Search among crystals that contain magnesium for a target minimum direct gap

This search goes through 10 crystals that contain magnesium to find a minimum direct gap of 2.3 eV within 0.1 eV. The calculations use PBE in GPAW 26.7.0, one candidate at a time. All crystal structures had previously been relaxed using PBEsol. Below, each candidate is listed with its known mean atomic mass.

| candidate | mean atomic mass (u) |
|---|---|
| MgCd4O5 (I-4) | 55 |
| MgAl4CdO8 (F-43m) | 27 |
| MgTiBi2O6 (R-3) | 59 |
| Mg2HfTiO6 (I4mm) | 37 |
| MgSnO2 (P2_1/m) | 44 |
| Mg2SeS (P3m1) | 40 |
| MgS (rock salt) | 28 |
| MgZn5S6 (P3m1) | 45 |
| Mg2SiGeN4 (P2_1) | 26 |
| Mg3TeSeS (P3m1) | 52 |

Earlier results are available for crystals that contain magnesium. They show that the minimum direct gap mostly falls as the mean atomic mass rises, so a higher mean atomic mass points to a smaller minimum direct gap. This guides the selection. The search starts with MgS, which gives 3.8 eV. The value lies above the target. The next choice is MgZn5S6, with a higher mean atomic mass of 45 u. It gives 2.3 eV. This crystal meets the target within the tolerance. The search is complete.